At which pressure does the change in volume per atom of TiNi2RuSi8 (Cmmm) reach −2.3 %, within 0.3 %? I answer this question with calculations using PBEsol in VASP. Calculations are available only at the following settings: 4, 8, 12 and 16 GPa.

A first calculation at 16 GPa yields −8.1 %. I began at one end of the range of settings, and the result there was too low. All remaining candidates lie on the opposite side, so the second run uses 8 GPa. It gives −4.5 %. From the last two runs, a linear estimate puts the target at roughly 3.1 GPa. At 4 GPa, the nearest available setting, the result is −2.4 %. With this result inside the tolerance, no further runs are needed. The search took three runs.